**A target transverse speed of sound among crystals of two elements**

Which of 10 crystals of two elements has a transverse speed of sound of 2.689 km/s, within 0.050 km/s? To answer this, PBEsol calculations are run in the unnamed code on one candidate after another. Earlier calculations provide the mean nearest-neighbour distance of each candidate, and the table below summarises them.

```
candidate         mean nearest-neighbour distance (Å)
Sc2Se3 (Immm)                                   2.666
LaSc7 (P-6m2)                                   3.227
NbAs (NiAs type)                                2.619
InMo3 (P4/mmm)                                  2.733
NiPd (P4/mmm)                                   2.591
ScCd (CsCl type)                                3.019
SiGe (wurtzite)                                 2.394
Al3Fe4 (I4/mmm)                                 2.457
AuPb (NiAs type)                                2.879
TaW (Cmmm)                                      2.768
```

Earlier results for crystals of two elements indicate that a larger mean nearest-neighbour distance mostly goes together with a lower transverse speed of sound. The choice of candidates was based on this.

1. Starting with NiPd, the calculated transverse speed of sound is 2.760 km/s.
2. Since the result lies above the target, the next candidate should have a larger mean nearest-neighbour distance. This is NbAs, with 2.619 Å, and its calculation gives 2.827 km/s.
3. For NbAs, the value moved away from the target rather than towards it. The mean nearest-neighbour distance therefore does not determine the outcome on its own, and the search goes on. With the result too high, Sc2Se3 is chosen next for its larger mean nearest-neighbour distance of 2.666 Å. It gives 2.709 km/s.

Since this lies within the tolerance, the crystal in question is the one sought, and the search stops after three runs.